Runs with PBEsol in the unnamed plane-wave code determine at which biaxial strain in the (0001) plane the Fermi velocity of W2Mo (CdI2 type) equals 7.6 ×10⁵ m/s, within 0.1 ×10⁵ m/s. For this question, the workflow performs runs at -1.5, -0.75, 0, +0.75 and +1.5 % and at no intermediate setting.

We start at 0 % and obtain 7.9 ×10⁵ m/s.

To find the direction after a result above the target, we run at −0.75 % and obtain 8.0 ×10⁵ m/s.

A straight line through the two latest results meets the target near +2.25 %, so the next run uses +1.5 % and returns 7.6 ×10⁵ m/s.

The target of 7.6 ×10⁵ m/s is met within the tolerance, so no further run is needed.